For YGa5Co (P4/mmm), the pressure is varied until the lattice parameter a equals 4.180 Å within 0.004 Å. Each run is a PBE calculation in the unnamed code. The accessible settings are limited to 0, 1.5, 3 and 6 GPa.

The search starts at 0 GPa, which gives 4.229 Å.

Value so far: too high. Known behaviour: pressure usually shortens the lattice parameters. Next setting: 1.5 GPa, result 4.204 Å.

A straight line through the last two runs reaches the target at about 2.9 GPa. The nearest available setting is 3 GPa, which gives 4.182 Å.

The target of 4.180 Å is met within tolerance, and the search stops here.